The question here concerns BiSbS3 (single layer): for what share of S replaced by Se is its mean nearest-neighbour distance equal to 2.7885 Å, within 0.0050 Å? I address it with PBE, as implemented in VASP. The available data are limited to the settings 0, 33.3, 50, 83.3 and 100 %.

The first run, at 33.3 %, gives 2.7740 Å. The result falls short of the target. To learn which way to proceed, I ran a second calculation at 83.3 %, with the result 2.8511 Å.

From the last two runs, a linear estimate puts the target at roughly 43 %. At 50 %, the nearest available setting, the result is 2.7874 Å. This meets the target of 2.7885 Å within the tolerance, which concludes the search.